Among 11 crystals of space group R3m, we look for one whose maximum zone-centre phonon frequency without LO shift comes to 434.35 cm⁻¹, with a tolerance of 20.00 cm⁻¹. We compute the maximum zone-centre phonon frequency without LO shift candidate by candidate, using PBEsol in the unnamed code.

From earlier calculations, I already know the bulk modulus of every candidate:

| candidate | bulk modulus (GPa) |
|---|---|
| Ti2Pt2SiGe | 173.2 |
| MoGeC2 | 198.2 |
| TiNbC | 183.8 |
| ZrSn2N4 | 186.2 |
| Rb4CdAsP | 14.9 |
| WGeC2 | 203.5 |
| Cs4CdAsP | 13.2 |
| Zn5Te2Se3 | 57.6 |
| AlGaPN | 116.0 |
| Ga4In3Sb7 | 46.6 |
| K4CdAsP | 16.7 |

For crystals of space group R3m, earlier results link a higher bulk modulus to a higher maximum zone-centre phonon frequency without LO shift in most cases, and this guides the choice. We begin the search with ZrSn2N4. Its maximum zone-centre phonon frequency without LO shift comes out as 765.91 cm⁻¹. With the result above the target, we turn to a lower bulk modulus. The candidate Ga4In3Sb7 has a bulk modulus of 46.6 GPa and gives 207.53 cm⁻¹. Drawing a straight line through the last two points, we find the target at a bulk modulus of roughly 103.3 GPa. We choose AlGaPN, whose bulk modulus of 116.0 GPa lies closest, and obtain 540.22 cm⁻¹. To bring the result down, we look for a crystal with a lower bulk modulus. Zn5Te2Se3, at 57.6 GPa, gives 234.66 cm⁻¹. For the target of 434.35 cm⁻¹, the rule and the results so far narrow the bulk modulus to the range between 57.6 GPa and 116.0 GPa. None of the remaining candidates lies in that range, so the search finds no crystal. AlGaPN's value of 540.22 cm⁻¹ is the closest I obtain.